# Selecting a crystal by mean nearest-neighbour distance from a set of crystals that contain lead

Which of 11 crystals that contain lead has a mean nearest-neighbour distance of 3.43 Å, to within 0.04 Å? We calculate the mean nearest-neighbour distance for one candidate at a time, using PET-MAD-S 1.6 in UPET 0.3.1. For each candidate we already know the mean atomic mass, as shown in the following table.

```
candidate            mean atomic mass (u)
SnPbTe2 (R3m)                      145.28
CsPbIBr2 (Pmn2_1)                  125.36
AlPb3 (Cu3Au type)                 162.15
MoPb2O5 (C2/m)                      73.79
CdPb2Te2Se (I4mm)                  143.50
La2HfPbO6 (R-3)                     75.95
MgPbS2 (P3m1)                       73.91
SnPb2C3 (Imm2)                      94.86
CdPb4Se5 (I-4m2)                   133.61
HfPbSO2 (P4/mmm)                    89.95
Sr2Ti3PbO9 (P4/mmm)                 44.67
```

Earlier results give a useful hint here. For crystals that contain lead, a higher mean atomic mass mostly goes together with a larger mean nearest-neighbour distance, so we can use the mean atomic mass of each candidate to guide the choice.

We start with SnPb2C3, for which the calculation gives 2.22 Å.

This is too low, so we turn to a crystal with a higher mean atomic mass: AlPb3, whose mean atomic mass is 162.15 u. It gives 3.44 Å.

With this result the search ends, since the crystal matches the target of 3.43 Å.